### Searching crystals that contain bismuth for a target minimum direct gap

The aim is to find, among 13 crystals that contain bismuth, a crystal whose minimum direct gap is 3.1 eV within 0.1 eV. We use PBE in VASP and calculate one candidate at a time. Here are the formation energies of the candidates, from calculations done before.

| candidate | structure | formation energy (eV/atom) |
|---|---|---|
| TlBiSe2 | R-3m | -0.4504 |
| ScBi3O6 | R3 | -1.7443 |
| NaTi2BiO6 | C2/m | -2.4284 |
| Ag3BiS3 | R3c | -0.1475 |
| Zr2Rh2BiSb | R3m | -0.8545 |
| Cs2AgBiCl6 | Fm-3m | -1.3771 |
| Cs2TlBiF6 | Fm-3m | -2.4596 |
| TaCd2BiO6 | R-3 | -1.7148 |
| Li3BiO4 | Pmn2_1 | -1.5520 |
| VBi2PO8 | I-4 | -1.9357 |
| RbAgBi2O4 | C2 | -1.0268 |
| TaBiO4 | P-4m2 | -1.9720 |
| TaSn2BiO6 | Pmm2 | -1.6703 |

Among crystals that contain bismuth, a higher formation energy has in earlier results mostly gone with a smaller minimum direct gap, and we use this to pick the next candidate.

For Ag3BiS3, the first candidate, the minimum direct gap is 1.4 eV. Too low, so we pick a lower formation energy. For TaSn2BiO6, with -1.6703 eV/atom, we get 1.9 eV. That falls short. A crystal with a lower formation energy is next, namely NaTi2BiO6 at -2.4284 eV/atom, giving 2.9 eV. This is too low, so we go to a crystal with a lower formation energy: Cs2TlBiF6, whose formation energy is -2.4596 eV/atom. It gives 3.1 eV. This crystal meets the target of 3.1 eV, so the search stops after four runs.